**Searching crystals of space group I-42d for a target density**

9 crystals of space group I-42d are candidates. Target density: 5.45 g/cm³, within 0.08 g/cm³. Each is calculated in turn with PW91 in GPAW.

Mean atomic mass, already known, for each candidate:

```
candidate  mean atomic mass (u)
SiO2                       20.0
MgSnN2                     42.8
GaCuS2                     49.3
CuBS2                      34.6
AlCuS2                     38.7
InCuTe2                   108.4
MgZnO2                     30.4
CuInS2                     60.6
InCuSe2                    84.1
```

In earlier results for crystals of space group I-42d, the density is mostly higher when the mean atomic mass is higher. This is used to pick candidates.

Run 1 is CuBS2, with density at 4.01 g/cm³.

That is too low, so the next candidate has a higher mean atomic mass: CuInS2, with 60.6 u. It gives 4.62 g/cm³.

The value lies below the target, and a candidate with a higher mean atomic mass is taken: InCuSe2 (84.1 u), which gives 5.50 g/cm³.

This crystal meets the target of 5.45 g/cm³ within tolerance. Search ends.